We look for a maximum zone-centre phonon frequency without LO shift of 267.9 cm⁻¹, within 8.0 cm⁻¹, among 14 crystals of two elements. One crystal is calculated at a time. The method is PET-OMat-S, and the program is UPET 0.3.1.

Previously calculated values of the volume per atom are shown below. Each row is one candidate.

```
candidate,structure,volume per atom (Å³)
ZrSe,NiAs type,20.0
SrSe,rock salt,31.3
V3Pb,P6_3/mmc,16.5
VGa,Cmcm,14.3
Pt2B,Pnnm,13.3
MnCo,CsCl type,11.6
AgSn3,I4/mmm,25.3
Ni2W3,Immm,14.1
FeSb,P6/mmm,18.2
Co6Pd,C2/m,11.6
FeAu7,Fm-3m,17.4
Ni5Te8,P-3m1,21.6
Al6Sn,C2/m,18.6
AlCd3,P-6m2,21.5
```

For crystals of two elements, earlier data link volume per atom and maximum zone-centre phonon frequency without LO shift in opposite directions. A larger volume per atom mostly comes with a lower maximum zone-centre phonon frequency without LO shift. The search follows this link.

The search starts with FeAu7. The result is 149.1 cm⁻¹.

This is too low. So a crystal with a smaller volume per atom is next: MnCo, with 11.6 Å³. It gives 264.0 cm⁻¹.

This crystal is the one that was searched for.